Our question concerns TiN (rock salt): for which strain along [001] under uniaxial stress is its mean nearest-neighbour distance equal to 2.1120 Å, within a tolerance of 0.0006 Å? We answer it by calculation, using the unnamed plane-wave code with r2SCAN. In the present case, a calculation can be run at 0, +1.2, +2.4 and +3.6 % only.

To begin with, we try 0 %, and the result is 2.1162 Å. Since the first run sat at the edge of the available settings and its value was too high, the remaining settings all lie on one side. Of these, +1.2 % is tried next and gives 2.1122 Å. This lies within the tolerance, and we stop the search at this point.